Among 8 crystals of space group P-3m1 that contain antimony, one with a density of 6.480 g/cm³ (tolerance 0.100 g/cm³) is sought. Candidates are calculated one by one using r2SCAN+SOC in the unnamed code.

Values of mean atomic mass, available for all candidates, are given in the following table.

| candidate | mean atomic mass (u) |
|---|---|
| La3Sb2S | 115.4 |
| In2BSb3 | 101.0 |
| Lu3Sb2S | 133.4 |
| Sc3Sb2S | 68.4 |
| Ti3SbO2 | 49.6 |
| In2AuSb3 | 132.0 |
| AlIn2Sb3 | 103.7 |
| Y3Sb2S | 90.4 |

Among crystals of space group P-3m1 that contain antimony, a higher mean atomic mass has mostly gone with a higher density in earlier results, and the search uses this to choose the next candidate.

1. The search begins with In2AuSb3, for which the result is 8.223 g/cm³.
2. Since the result is above target, Y3Sb2S is chosen for its lower mean atomic mass of 90.4 u. It gives 5.593 g/cm³.
3. By a linear estimate the target corresponds to a mean atomic mass of about 104.4 u. The nearest remaining candidate, AlIn2Sb3 (103.7 u), gives 6.459 g/cm³.

That matches the target of 6.480 g/cm³, so this crystal is the one sought. The search is complete after three runs.